We require the biaxial strain in the (0001) plane that brings the minimum direct gap of MgGeN2 (P3m1) to 1.301 eV (tolerance 0.010 eV). Runs were made with VASP 6.6.1 at the G0W0@PBE level. The crystal structures were relaxed beforehand with PBEsol. Only the settings -0.5, 0, +0.5 and +1 % are available for calculation.

At +0.5 % the result is 1.217 eV. That is too low. To establish the direction, a second run at -0.5 % was made, giving 1.391 eV. A straight line through the last two runs suggests +0.02 %. The nearest setting that can be used is 0 %, giving 1.305 eV. This is within tolerance of the target, so the search ends after three runs.